The question here is which biaxial strain in the (0001) plane gives BN (P-6m2) a band gap of 7.229 eV, within 0.020 eV, and we settled it with GLLB-SC calculations in GPAW. Each structure was first relaxed with rev-vdW-DF2, and these calculations started from the result. The available runs are restricted to -3, -1.5, 0, +1.5 and +3 %, and intermediate settings were not computed.

We started at +3 %, which gives 7.051 eV.

With the first run at an extreme setting giving too low a value, there was only one way to go, and 0 % was run next, giving 7.242 eV.

This lies within the tolerance around the target of 7.229 eV, so the search ends after two runs.